# Screening crystals of the CsCl type for a target linear thermal expansion coefficient at 300 K

Among 8 crystals of the CsCl type, one with a linear thermal expansion coefficient at 300 K of 12.5 ×10⁻⁶/K (tolerance 0.7 ×10⁻⁶/K) is sought. The linear thermal expansion coefficient at 300 K is calculated candidate by candidate using PBEsol in Quantum ESPRESSO. Each candidate's bulk modulus is already known from earlier work and is given in the table below.

| candidate | bulk modulus (GPa) |
|---|---|
| InRh | 175.6 |
| GaIr | 246.8 |
| GaCo | 204.2 |
| YAg | 76.3 |
| MgTl | 39.2 |
| SrLi | 12.9 |
| BaSr | 10.6 |
| HfRu | 215.5 |

Among crystals of the CsCl type, a higher bulk modulus has mostly gone with a smaller linear thermal expansion coefficient at 300 K in earlier results. The search uses this to pick the next candidate.

The first calculation, for BaSr, gives a linear thermal expansion coefficient at 300 K of 22.6 ×10⁻⁶/K.

Since this lies above the target, the next candidate is InRh, with a higher bulk modulus of 175.6 GPa. It gives 11.2 ×10⁻⁶/K.

This is too low, so a crystal with a lower bulk modulus is tried next: YAg, whose bulk modulus is 76.3 GPa. It gives 12.9 ×10⁻⁶/K.

This crystal is therefore the one that was looked for, and no further candidates need checking.